This search looks for a crystal with a maximum zone-centre phonon frequency without LO shift of 253 cm⁻¹, within 10 cm⁻¹, among 8 crystals with the rock-salt structure. The maximum zone-centre phonon frequency without LO shift is calculated with AM05 in SIESTA, one candidate at a time.

Each candidate has a bulk modulus from earlier calculations. These values are collected in the following table.

```
candidate  bulk modulus (GPa)
PbS                      55.5
TaC                     354.0
YP                       89.8
ZrN                     270.3
HfN                     285.8
TiN                     298.2
ScN                     208.3
YS                      101.8
```

Among crystals with the rock-salt structure, a higher bulk modulus mostly goes with a higher maximum zone-centre phonon frequency without LO shift. The search uses this to choose the next candidate.

The first candidate is YS. Its maximum zone-centre phonon frequency without LO shift comes out as 298 cm⁻¹.

The value exceeds the target. A crystal with a lower bulk modulus is chosen next: PbS, at 55.5 GPa. It gives 83 cm⁻¹.

Fitting a straight line to the last two results gives a bulk modulus of about 92.1 GPa. Of the candidates left, YP is closest, with 89.8 GPa. It yields 257 cm⁻¹.

This crystal meets the tolerance. The search among candidates is complete.